Which biaxial strain in the (0001) plane gives W3MoS8 (P-6m2) the mean nearest-neighbour distance we want?

Using CHGNet 0.3.0+D3(BJ) in the chgnet package, I look for the biaxial strain in the (0001) plane at which the mean nearest-neighbour distance of W3MoS8 (P-6m2) equals 2.399 Å, within 0.001 Å. You can choose among -4.5, -3, -1.5 and 0 %, since these are the settings at which runs can be done.

Starting at 0 %, I obtain 2.411 Å. The current result is too high. I use the fact that stretching a crystal usually moves its atoms apart to choose the side, and run −3 %. The result is 2.399 Å. That is within the tolerance, which ends the search.